Searching films that contain mercury for a chosen band gap

To find which of 10 films that contain mercury reached a band gap of 1.42 eV, within 0.06 eV, candidates were calculated singly with PBEsol in the unnamed plane-wave code.

The mean nearest-neighbour distance of the candidates had been calculated before, and the values appear in the table below.

| candidate | crystal structure | film | mean nearest-neighbour distance (Å) |
|---|---|---|---|
| Th4AgHg(101) | – | 9 Å, Hg at the surface | 3.0684 |
| CdHgS2(100) | Pna2_1 | 3.6 Å | 2.4432 |
| Tl2HgSiTe4(001) | I-42m | 10.5 Å | 2.7866 |
| Th3In4Hg2(11-20) | – | 7 Å, In at the surface | 3.0158 |
| Mg3Cu20Hg2P10(001) | – | 9 Å, Hg at the surface | 2.2974 |
| Th2Cd3Hg3(0001) | – | 10 Å, Hg at the surface | 3.0205 |
| Zn3Hg3Se4S2(100) | – | 11 Å, S at the surface | 2.3958 |
| HgZnTe2(11-20) | R3m | 11.1 Å | 2.6503 |
| Hg2SeS(11-20) | P3m1 | 10.6 Å | 2.5360 |
| AlAgHg2S4(100) | I-42m | 8.6 Å | 2.3142 |

Among films that contain mercury, a larger mean nearest-neighbour distance had mostly gone together with a smaller band gap in earlier results. The search made use of this. HgZnTe2(11-20) was calculated first. Its band gap came to 0.89 eV. Since the value was below the target, CdHgS2(100) was tried next, with a smaller mean nearest-neighbour distance of 2.4432 Å. The result was 1.40 eV. That was close enough to 1.42 eV, so this crystal was the one the search had been looking for. It took two runs.